Which of 13 crystals of space group P1 had a band gap of 3.26 eV, within 0.20 eV? To find out, we calculated the band gap of one candidate at a time, using PBEsol in VASP 6.6.1. For each candidate, the volume per atom was available from earlier calculations, and we gathered these values into the table below.

```
candidate      volume per atom (Å³)
Mg4Si2GeSnO12                  11.9
LaYSiGeO7                      14.1
BPS3O                          16.8
AuPtGe7Sn                      18.8
ZrTi2Si3O12                    16.4
B3PC6N2                         6.6
GaIn5As2P4                     25.3
SiGe3N4O2                      13.4
MgZnCd2Te3Se                   30.7
MgZn2CdO4                      13.5
Pd4TeSe4S3                     20.9
In4BiAsP2                      28.9
ZrVTeS7                        19.2
```

Our choice was guided by earlier results for crystals of space group P1. In those, a larger volume per atom had mostly come with a smaller band gap.

We began with GaIn5As2P4 and obtained a band gap of 0.38 eV. The last value was too low, so we looked for a smaller volume per atom. With 13.4 Å³, SiGe3N4O2 fit, and it gave 3.27 eV. This crystal met the target of 3.26 eV within the tolerance, so we stopped.